Which of 10 crystals that contain yttrium has an effective hole mass of 1.3 mₑ, within 0.1 mₑ? The effective hole mass is calculated for one candidate at a time, with PBE in CP2K 2026.2.

Earlier calculations give the band gap of each candidate. The table lists them.

<table>
<tr><th>candidate</th><th>structure</th><th>band gap (eV)</th></tr>
<tr><td>YSc2Al3O9</td><td>Cmmm</td><td>1.6</td></tr>
<tr><td>YSc2GaN4</td><td>I4/mmm</td><td>0.5</td></tr>
<tr><td>YScAlN3</td><td>C2/m</td><td>0.4</td></tr>
<tr><td>YSc4Ga2InN8</td><td>C222</td><td>1.2</td></tr>
<tr><td>Y6TaNbO14</td><td>C2/m</td><td>3.0</td></tr>
<tr><td>KYTi2O6</td><td>Amm2</td><td>2.3</td></tr>
<tr><td>YNbO4</td><td>I-4m2</td><td>1.8</td></tr>
<tr><td>LuYTa2O8</td><td>P2</td><td>4.1</td></tr>
<tr><td>YSc2AlN4</td><td>P2</td><td>0.7</td></tr>
<tr><td>YTlS2</td><td>R-3m</td><td>1.5</td></tr>
</table>

For crystals that contain yttrium, those with a larger band gap mostly have a larger effective hole mass. This guides the choice.

YSc2GaN4 is calculated first. Its effective hole mass is 0.4 mₑ.

Below the target. The next candidate, YTlS2, has a larger band gap of 1.5 eV. It gives 0.4 mₑ.

Too low. Next is KYTi2O6, whose band gap is larger (2.3 eV). The result is 1.4 mₑ.

This is the crystal we were looking for.